### Screening crystals that contain arsenic for a specified estimated Vickers hardness

Which of 8 crystals that contain arsenic has an estimated Vickers hardness of 4.9 GPa, within 0.1 GPa? To find out, the estimated Vickers hardness was calculated for one candidate after another with GFN1-xTB in tblite. Values of the mean nearest-neighbour distance from earlier calculations are available for all the candidates and are listed in the table.

```
candidate  structure  mean nearest-neighbour distance (Å)
In5AsP4           Cm                                2.586
Ga3AlAs4        P3m1                                2.467
AlGa5As5N         Pm                                2.338
Ga5As4N         Imm2                                2.323
Al4AsP3        P-4m2                                2.396
Ga3As2P        I-4m2                                2.471
Al4AsP3          R3m                                2.390
AlGaInAs3         Cc                                2.426
```

Previous results indicate that, for crystals that contain arsenic, those with a larger mean nearest-neighbour distance tend to have a lower estimated Vickers hardness. I used this to select the candidates.

First, AlGa5As5N was calculated, and the result is 4.5 GPa. As this is too low, a crystal with a smaller mean nearest-neighbour distance was needed, and Ga5As4N, at 2.323 Å, gives 4.9 GPa. The result is within the tolerance of the target, which means this is the crystal being looked for. The search took two runs.